Target: minimum direct gap of 4.523 eV, tolerance 0.200 eV. Candidates: 14 crystals of three elements. Method: HSE06@PBE. Program: GPAW 26.7.0. Calculations are made one candidate at a time. Prior to these calculations, all structures were relaxed with r2SCAN.

The following table gives the mean atomic mass of every candidate, which is available in advance.

| candidate | structure | mean atomic mass (u) |
|---|---|---|
| Na3InF6 | Fm-3m | 29.78 |
| Be4HgTe5 | I-4 | 87.46 |
| Y3Au3Sb4 | I-43d | 134.47 |
| NbSbO4 | Pna2_1 | 46.44 |
| Al2In3Sb5 | C2 | 100.72 |
| CsRbO2 | Imm2 | 62.59 |
| Zr3HfS8 | P-4m2 | 59.05 |
| Ag3SnP7 | P2_1/m | 59.92 |
| NaBiF4 | R-3m | 51.33 |
| Rb2CaH4 | I4/mmm | 30.72 |
| Ga2InP3 | Cmc2_1 | 57.86 |
| TlBiS2 | R-3m | 119.37 |
| MgHgTe2 | R3m | 120.02 |
| WMoO6 | Pc | 46.97 |

In earlier results for crystals of three elements, crystals with a higher mean atomic mass mostly had a smaller minimum direct gap, and this is used to direct the search.

For Zr3HfS8, the first crystal calculated, the minimum direct gap comes out as 1.944 eV.

Below target. Selecting a lower mean atomic mass: Na3InF6, mean atomic mass 29.78 u, result 6.998 eV.

Joining the last two results by a straight line gives a mean atomic mass of about 44.11 u for the target. The closest candidate left is NbSbO4, at 46.44 u, which yields 4.155 eV.

The value is too low. Rb2CaH4, with its lower mean atomic mass of 30.72 u, is calculated next and yields 4.465 eV.

The value lies within the tolerance around the target of 4.523 eV, so this crystal is the one sought.